This search looks for the biaxial strain in the (0001) plane that brings the band gap of BaTiO3 (R3m) to 3.944 eV. A deviation of up to 0.010 eV is accepted. All runs use HSE06 in VASP 6.6.1. All calculations start from structures that PBE had already relaxed. The set of possible settings was limited to -2, -1, 0, +1 and +2 %.

A first calculation at 0 % returns 4.006 eV. The result is above the target. With only one point, the direction is unknown. A run at +1 % gives 4.057 eV. By a linear estimate, the target lies at roughly −1.2 %. The run is made at −1 %, the nearest available setting. It returns 3.942 eV. The result is within the tolerance. No further runs are needed.